Out of 10 films with (11-20) faces, I want one whose ionisation energy comes to 5.183 eV within 0.100 eV. The calculations use PBE in VASP 6.6.1, and I do them for one candidate at a time.

The table below lists the band gap of each candidate from earlier calculations.

```
candidate           crystal structure              film  band gap (eV)
Al2Ga2C3(11-20)                  R-3m             8.4 Å           0.85
Pb3TeSeS(11-20)                  P3m1             8.9 Å           1.22
HgCdSe2(11-20)                   P3m1             6.6 Å           1.32
Sn2Pb3Se3S2(11-20)               R-3m             8.6 Å           1.04
ZnCdTeSe(11-20)                   R3m             8.8 Å           1.44
Si(11-20)                         R-3  11.8 Å, H-capped           0.63
Mg3TeSeS(11-20)                  P3m1             4.3 Å           2.98
Mg3HgSeS3(11-20)                 P3m1            10.3 Å           1.84
Rb4AuIrC4(11-20)                P-3m1             5.5 Å           0.27
SrHfCO(11-20)                     R3m             5.2 Å           0.39
```

Among films with (11-20) faces, a larger band gap has mostly gone with a higher ionisation energy in earlier results, so I chose the next candidate on that basis.

For HgCdSe2(11-20), the first candidate, I get 5.705 eV. Since the result is above the target, I picked a crystal with a smaller band gap: Sn2Pb3Se3S2(11-20), at 1.04 eV. It gives 4.568 eV. From the last two runs, a straight line reaches the target at a band gap of about 1.19 eV. I took Pb3TeSeS(11-20) (1.22 eV), the nearest one left, and got 4.774 eV. I stopped the search at this point. According to the results so far and the rule that guided the selection, a suitable crystal would need a band gap between 1.22 eV and 1.32 eV. No remaining candidate on my list meets that condition. The nearest I reached was 4.774 eV, for Pb3TeSeS(11-20), over three runs in total.